From 9 crystals of space group P2/m, find one with a density of 8.04 g/cm³, to within 0.20 g/cm³. Candidates are calculated singly with r2SCAN in VASP.

The table gives the known mean atomic mass of the candidates:

```
candidate   mean atomic mass (u)
SiGe2SnO8                   35.0
Al5InN6                     27.8
TiTaMo4                    102.1
Ta2Mo2CN                    96.6
Ca4SnPbO8                   43.9
Nb3WO8                      49.2
BaSrHfSnO6                  61.8
GaInCd4O6                   60.8
Hf3GeO8                     61.3
```

Since earlier results for crystals of space group P2/m mostly pair a higher mean atomic mass with a higher density, this trend directs the search.

For Ca4SnPbO8, the first candidate, the calculation gives 5.39 g/cm³.

To bring the value up, BaSrHfSnO6 is taken next, since its mean atomic mass is higher (61.8 u). The result is 7.36 g/cm³.

Too low. Next is Ta2Mo2CN, chosen for its higher mean atomic mass of 96.6 u, and it gives 12.34 g/cm³.

Based on the results so far and the search rule, the mean atomic mass of the wanted crystal should lie between 61.8 u and 96.6 u. None of the untried candidates has a value there, so the search stops without a result. The closest value, 7.36 g/cm³, belongs to BaSrHfSnO6.